This brief searches 16 crystals of three elements for one whose band gap is 0.56 eV, to within 0.09 eV. Each candidate is calculated in turn with PBE+D3(BJ), using Quantum ESPRESSO 7.5. Below, the formation energy of each candidate is given as found in earlier calculations.

<table>
<tr><th>candidate</th><th>structure</th><th>formation energy (eV/atom)</th></tr>
<tr><td>Al8Se7S</td><td>P3m1</td><td>-0.682</td></tr>
<tr><td>AlInS3</td><td>Cm</td><td>-0.864</td></tr>
<tr><td>SiPbI6</td><td>C2</td><td>-0.645</td></tr>
<tr><td>BiSb3Te6</td><td>Pm</td><td>-0.150</td></tr>
<tr><td>GaIn3Se4</td><td>P3m1</td><td>-0.480</td></tr>
<tr><td>In2PBr</td><td>Pmn2_1</td><td>-0.326</td></tr>
<tr><td>BiSb3Se6</td><td>R3m</td><td>-0.300</td></tr>
<tr><td>LiSbBr4</td><td>R-3m</td><td>-0.855</td></tr>
<tr><td>GePbAs2</td><td>R3m</td><td>0.163</td></tr>
<tr><td>MgB2Br8</td><td>P-3m1</td><td>-0.757</td></tr>
<tr><td>Bi4Se5S</td><td>Pm</td><td>-0.406</td></tr>
<tr><td>Bi2I3Br3</td><td>Cm</td><td>-0.881</td></tr>
<tr><td>Hg2PBr</td><td>R3m</td><td>-0.117</td></tr>
<tr><td>Al2SeS</td><td>P-3m1</td><td>-0.780</td></tr>
<tr><td>Cd2PbI6</td><td>R3m</td><td>-0.881</td></tr>
<tr><td>PbBi6Se10</td><td>R-3m</td><td>-0.418</td></tr>
</table>

The choice here is guided by earlier results for crystals of three elements: a higher formation energy mostly comes with a smaller band gap. First in line is GePbAs2, with a calculated value of 0.00 eV. Since the value is too low, we turn to Hg2PBr, with a lower formation energy of -0.117 eV/atom. The result is 0.00 eV. This is too low, so a crystal with a lower formation energy is tried next: BiSb3Se6, whose formation energy is -0.300 eV/atom. It gives 0.00 eV. The value falls short of the target, so the next choice is GaIn3Se4, whose formation energy is lower at -0.480 eV/atom. Its result is 0.32 eV. A linear estimate from the last two results places the target near a formation energy of -0.615 eV/atom. The closest remaining candidate is SiPbI6 (-0.645 eV/atom), which yields 0.55 eV. This crystal meets the target within the tolerance, which ends the search after five runs.